Among 11 crystals that contain aluminium, one with a minimum direct gap of 2.643 eV is sought. The tolerance is 0.090 eV. Calculations use rev-vdW-DF2 in Quantum ESPRESSO 7.5 and cover one candidate per run. The following table gives the volume per atom of the candidates. These values come from earlier calculations.

\begin{tabular}{lrr}
\hline
candidate & structure & volume per atom (Å³) \\
\hline
AlB2N3 & R-3c & 10.351 \\
AlB7P8 & Pmm2 & 16.919 \\
AlSiPS & P3m1 & 21.342 \\
AlB3P2N2 & P-6m2 & 13.455 \\
AlInAs2 & P-4m2 & 25.672 \\
AlBN2 & P-62m & 11.131 \\
AlInTeSe & P3m1 & 30.544 \\
AlSe & R3m & 25.016 \\
AlBP2 & P-6m2 & 21.040 \\
AlSnPS & P3m1 & 24.444 \\
AlBN2 & R3m & 8.328 \\
\hline
\end{tabular}

Among crystals that contain aluminium, a larger volume per atom mostly goes with a smaller minimum direct gap. Earlier results show this. The search uses it as a guide. The first calculation is for AlSe. The result is 1.883 eV. Too low. The next pick is AlBP2, whose volume per atom is smaller, at 21.040 Å³. It gives 0.959 eV. Against expectation, AlBP2 moved the result away from the target. The volume per atom does not explain everything. Since the value is too low, AlBN2 (P-62m) follows. Its volume per atom of 11.131 Å³ is smaller. The calculation gives 2.653 eV. With 2.653 eV, AlBN2 (P-62m) matches the target of 2.643 eV. No further candidates are calculated.